Worked example: choosing from crystals of 5 elements by formation energy

The task is to find, among 12 crystals of 5 elements, a crystal whose formation energy is -0.8113 eV/atom within 0.1000 eV/atom. Each candidate is calculated in turn with PBEsol, using Quantum ESPRESSO 7.5.

For each candidate the volume per atom has been calculated before, and the values are listed in the table.

| candidate | structure | volume per atom (Å³) |
|---|---|---|
| Ti2Al2Cu2PtIr | P-4m2 | 13.90 |
| ZnCu2GeTe2Se2 | P1 | 23.89 |
| Sr4ZrHf2TiO12 | P4/m | 13.04 |
| NaHfTiBiO6 | F-43m | 12.37 |
| Ga6Cu2AsP3Te4 | Fmm2 | 23.63 |
| Mg2Zn2Te2SeS | Pm | 26.19 |
| SrCaTiSnO6 | Pmmm | 12.38 |
| Al2GaInAs2P2 | Cm | 22.72 |
| Cs2Pb2IBr2Cl3 | Fmmm | 39.22 |
| BaZrNbPbO6 | F-43m | 13.90 |
| Mg3ZnCd2Se3S3 | P31m | 24.33 |
| Ba2SrCaZr4O12 | I4/mmm | 14.29 |

Among crystals of 5 elements, a larger volume per atom has mostly gone with a higher formation energy in earlier results, and this guides which candidate to try.

1. Take Mg3ZnCd2Se3S3 first. Its calculated formation energy is -0.9862 eV/atom.
2. To bring the value up, we move to Mg2Zn2Te2SeS, whose volume per atom of 26.19 Å³ is larger. Its result is -0.7642 eV/atom.

This is the crystal we were looking for, so the search ends here.